Screening crystals that contain zinc for a wanted effective electron mass

Out of 15 crystals that contain zinc, we want the one with an effective electron mass of 0.43 mₑ within 0.01 mₑ. The effective electron mass comes from PBE calculations in VASP, done candidate by candidate.

Before starting, it helps to have the band gap of each candidate at hand. These values come from earlier calculations:

```
candidate            band gap (eV)
ZrZnCu2S4 (I-4)                1.1
Zn2BrN (Pnma)                  2.0
MgZn7O8 (R3m)                  0.8
CaZnCdS3 (P3m1)                1.5
RbKZn2F6 (Fm-3m)               3.6
MgZn3Te4 (P-43m)               1.2
ZnAl2Se4 (I-4)                 2.1
Zn3CdTeSe3 (Pmm2)              0.7
Mg2Zn5CdSe8 (R3m)              1.0
Zn6CdO7 (C2/m)                 0.4
ZnO (zinc blende)              0.6
MgZnSeS (Pmm2)                 2.0
ZnCd2Te2Se (Imm2)              0.5
HfZnO3 (C2/m)                  3.4
Zn2In2O5 (P6_3/mmc)            0.7
```

For crystals that contain zinc, earlier results show an effective electron mass that is mostly larger where the band gap is larger. We let this guide which candidate to try.

Our first calculation is for ZnAl2Se4: 0.18 mₑ.

Too low. The next candidate is RbKZn2F6, with a larger band gap of 3.6 eV, and it gives 0.43 mₑ.

That meets the target of 0.43 mₑ within the tolerance, and the search stops here.